Here the biaxial strain in the (10-10) plane is varied until the volume per atom of NbN (NiAs type) lies within 0.020 Å³ of 10.155 Å³. Every run uses PBEsol and the program Quantum ESPRESSO. We are restricted to the settings -3, -2, -1 and 0 %, since runs are possible at these and at no others.

A first calculation at 0 % yields 10.425 Å³. Our value is too high at this stage. Since stretching a crystal usually gives it more volume, the next setting to try is -2 %, and it gives 10.146 Å³. This lies within the tolerance, so we are finished after two runs. Interpolated between the runs, the setting for exactly 10.155 Å³ comes out at about -1.94 %.